The share of Te replaced by S at which WMoTe4 (P-6m2) reaches a target lattice parameter a

Which share of Te replaced by S yields a lattice parameter a of 3.499 Å (within 0.020 Å) for WMoTe4 (P-6m2)? We answer with rVV10 calculations in VASP 6.6.1. The set of possible settings consists of 0, 25, 50, 75 and 100 % and nothing in between.

The first run, at 0 %, gives 3.605 Å.

The run at the extreme setting returns a value above the target. This leaves settings on one side only, and the next candidate there is 25 %. It yields 3.499 Å. We accept this result, since it falls within the tolerance around the target 3.499 Å. The search ends after two runs.